## Screening crystals of space group P3m1 for a target Fermi velocity

Which of 11 crystals of space group P3m1 has a Fermi velocity of 4.970 ×10⁵ m/s, within 0.100 ×10⁵ m/s? The candidates were calculated one at a time with SCAN in VASP to answer this.

For each candidate, the mean nearest-neighbour distance is already known from previous calculations and is shown below.

| candidate | mean nearest-neighbour distance (Å) |
|---|---|
| EuSnN2 | 2.146 |
| TaNbC | 2.183 |
| NbSiC2 | 1.956 |
| EuSiN2 | 1.868 |
| ZrWC | 2.188 |
| NiAuPdSn | 2.511 |
| NbVCN | 2.111 |
| ZrWGe | 2.608 |
| ZrWSi | 2.541 |
| NbVSi | 2.447 |
| TaSiC2 | 1.955 |

The choice of candidates was guided by a trend seen earlier for crystals of space group P3m1: where the mean nearest-neighbour distance is larger, the Fermi velocity is mostly higher as well.

Starting with NbSiC2, the calculation yields 3.025 ×10⁵ m/s.

Since the result lies below the target, the next candidate has a larger mean nearest-neighbour distance. It is NbVSi, at 2.447 Å, and it gives 4.891 ×10⁵ m/s.

That matches 4.970 ×10⁵ m/s within the tolerance, so this crystal is the one being looked for.